Among 13 films with (11-20) faces, the workflow searches for one with a surface energy of 0.492 J/m² within 0.070 J/m². The surface energy is obtained from PBE calculations in the unnamed plane-wave code, one candidate at a time.

The following table gives the mean nearest-neighbour distance of the candidates, as obtained in earlier calculations.

\begin{tabular}{lrrr}
\hline
candidate & crystal structure & film & mean nearest-neighbour distance (Å) \\
\hline
CuPt(11-20) & R-3m & 8.2 Å & 2.61 \\
ZrHfNbN3(11-20) & P3m1 & 6.4 Å & 2.13 \\
Al2Ni3Cu3(11-20) & R-3m & 8.1 Å & 2.44 \\
Ga2CO(11-20) & P3m1 & 8.3 Å & 1.95 \\
Si9Pb(11-20) & R3m & 5.9 Å & 2.36 \\
CoPtSi4(11-20) & R-3m & 3.9 Å & 2.30 \\
Cd5SeS4(11-20) & R3m & 8.5 Å & 2.52 \\
Zr2Hf2N3(11-20) & R3m & 8.1 Å & 2.14 \\
Al4CoAg(11-20) & R-3m & 4.1 Å & 2.41 \\
YScInN3(11-20) & P3m1 & 6.7 Å & 2.15 \\
CuBi(11-20) & NiAs type & 6.6 Å & 2.69 \\
Ba3SbN(11-20) & P6\_3/mmc & 11.4 Å & 2.85 \\
SiGe2Pb(11-20) & R3m & 8.5 Å & 2.51 \\
\hline
\end{tabular}

Earlier results for films with (11-20) faces show that those with a larger mean nearest-neighbour distance mostly have a lower surface energy. The next candidate is chosen with this in mind.

The first candidate is YScInN3(11-20), with a calculated surface energy of 1.783 J/m². The result is above the target. The search therefore moves to a crystal with a larger mean nearest-neighbour distance, CuPt(11-20) (2.61 Å), which gives 1.914 J/m². The calculation for CuPt(11-20) did not follow the rule of thumb and moved away from the target. This means the mean nearest-neighbour distance does not account for everything, and further candidates are tried. To bring the value down, the next candidate should have a larger mean nearest-neighbour distance. The choice is Ba3SbN(11-20), at 2.85 Å, which gives 0.476 J/m². With this result inside the tolerance, the crystal is identified, and the workflow stops after three runs.